We want the share of O replaced by Se at which the volume per atom of HfTa3O8 (Pmmm) comes to 20.20 Å³, give or take 0.60 Å³. Calculations with MACE-MPA-0 in MACE should tell us. Keep in mind that the calculations can only be done at 0, 37.5, 62.5, 87.5 and 100 %.

At 100 %, the first result is 24.30 Å³. Too high at the very first setting, which was already at the edge of the range. So the search can only continue on one side, and 62.5 % is the next stop. It returns 20.00 Å³. The search ends here, since this is within the tolerance. Total: two runs.